The question here is the biaxial strain in the (001) plane at which SiGe (Pmma) attains a mean nearest-neighbour distance of 2.3750 Å, within 0.0008 Å, and it is answered by calculations with r2SCAN in GPAW. Runs could be performed at -1.5, -1, -0.5 and 0 % and at no other settings.

Starting at 0 %, the value obtained is 2.3901 Å.

The value so far was too high. Since stretching a crystal usually moves its atoms apart, the next run moved to -1 %, which gave 2.3798 Å.

The last two runs, joined by a straight line, point to about -1.47 %. The closest available setting, -1.5 %, gives 2.3747 Å.

The result falls within the tolerance, which concluded the search.